The question is which of 8 point defects in crystals that contain beryllium has a defect formation energy of 2.08 eV, within 0.40 eV. The defect formation energy is calculated with PBEsol in Quantum ESPRESSO, one candidate at a time.

For each candidate the maximum shift of a host atom is already known from earlier calculations, and these values are collected in the following table.

```json
[
  {"candidate": "Zn3BeO4", "crystal structure": "I-42m", "defect": "Zn vacancy (site 1 of 2), cell of 31 atoms", "max. shift of a host atom (Å)": 0.216},
  {"candidate": "Be4NiSi", "crystal structure": "F-43m", "defect": "Be-on-Si antisite, cell of 24 atoms", "max. shift of a host atom (Å)": 0.024},
  {"candidate": "TiBeNi2", "crystal structure": "P4/mmm", "defect": "Ni-on-Ti antisite, cell of 32 atoms", "max. shift of a host atom (Å)": 0.120},
  {"candidate": "BeSe", "crystal structure": "zinc blende", "defect": "Se interstitial, cell of 55 atoms", "max. shift of a host atom (Å)": 1.153},
  {"candidate": "Zn2BeS3", "crystal structure": "P3m1", "defect": "Be interstitial, cell of 25 atoms", "max. shift of a host atom (Å)": 1.063},
  {"candidate": "ZnBe3O4", "crystal structure": "I-42m", "defect": "Zn-on-Be antisite (site 2 of 2), +0.5% biaxial strain in the (001) plane, cell of 32 atoms", "max. shift of a host atom (Å)": 0.223},
  {"candidate": "BeO", "crystal structure": "wurtzite", "defect": "Be vacancy, cell of 35 atoms", "max. shift of a host atom (Å)": 0.173},
  {"candidate": "BeSO4", "crystal structure": "I-4", "defect": "Be vacancy, cell of 29 atoms", "max. shift of a host atom (Å)": 0.378}
]
```

Among point defects in crystals that contain beryllium, a larger maximum shift of a host atom has generally gone together with a higher defect formation energy in earlier results, which helps to decide which candidate to try. The calculation for the Be-on-Si antisite in Be4NiSi, the first candidate, yields a defect formation energy of -0.86 eV. That is too low, so a crystal with a larger maximum shift of a host atom is chosen next: the Be vacancy in BeSO4, whose maximum shift of a host atom is 0.378 Å. It gives 9.30 eV. A straight line through the last two results puts the target at a maximum shift of a host atom of about 0.126 Å. Of the candidates left, the Ni-on-Ti antisite in TiBeNi2 comes nearest, at 0.120 Å, and gives -0.39 eV. Following a straight line through the last two results, the target should lie at a maximum shift of a host atom of about 0.186 Å. The nearest candidate still available is the Be vacancy in BeO, with 0.173 Å, and it gives 8.85 eV. The search ends here without a match. Taken together, the results so far and the rule that guided the search place the maximum shift of a host atom of the wanted crystal between 0.120 Å and 0.173 Å, yet none of the untried candidates falls in that range. The closest value found was that of the Ni-on-Ti antisite in TiBeNi2, at -0.39 eV.